At which share of Ta replaced by Nb does the band gap of Ta2O5 (Cm) come to 4.62 eV, within 0.02 eV? Calculations with HSE06@PBE in GPAW answer this. The crystal structures were relaxed with r2SCAN before these calculations. Runs are available only at the following settings: 0, 16.7, 50, 83.3 and 100 %.

A first run at 16.7 % yields 4.86 eV. Too high so far. To find out which way to move, a second run is done at 0 %, with a result of 5.02 eV. Drawing a straight line through the last two results puts the target near 42 %. The closest setting on offer is 50 %, and it gives 4.70 eV. Going the same way a bit further, the run at 83.3 % gives 4.61 eV. That is within the tolerance of the target, so the search ends after four runs in total.

The following table gathers every run described so far, listed in the order they were done.

| share replaced (%) | band gap (eV) |
|---|---|
| 16.7 | 4.86 |
| 0 | 5.02 |
| 50 | 4.70 |
| 83.3 | 4.61 |